This search goes through 12 crystals of space group P2/m that contain sulfur to find a formation energy of -0.7364 eV/atom within 0.0400 eV/atom. The calculations use PBE+D3(BJ) in GPAW, one candidate at a time. The table gives the known mean atomic mass for every candidate.

| candidate | mean atomic mass (u) |
|---|---|
| NbVSn2S8 | 53.1 |
| Pt2Se3S | 109.9 |
| ZrHfTiSnS8 | 57.7 |
| ZrTiSn2S8 | 52.7 |
| VBiS4 | 64.7 |
| TaWS4 | 82.2 |
| Bi4TeSe2S3 | 121.8 |
| In4Te3S3 | 93.8 |
| Sn2TeSe2S | 92.5 |
| Hf3PtS8 | 82.3 |
| TiVSe2S2 | 53.5 |
| PtMoS4 | 69.9 |

Earlier results for crystals of space group P2/m that contain sulfur show that those with a higher mean atomic mass mostly have a higher formation energy. This guides the choice among the candidates.

The first calculation, for Pt2Se3S, gives -0.3877 eV/atom.

The value lies above the target. The next choice is Sn2TeSe2S, with a lower mean atomic mass of 92.5 u. It gives -0.3180 eV/atom.

Sn2TeSe2S does not follow the rule of thumb, as its result moved away from the target. Other factors besides the mean atomic mass play a role. Since the value is too high, VBiS4 is taken next for its lower mean atomic mass of 64.7 u. The result is -0.5506 eV/atom.

This result is too high, so the next candidate should have a lower mean atomic mass. It is NbVSn2S8, with a mean atomic mass of 53.1 u, and gives -0.7449 eV/atom.

This crystal is the one that was sought. Its value matches the target of -0.7364 eV/atom within the tolerance.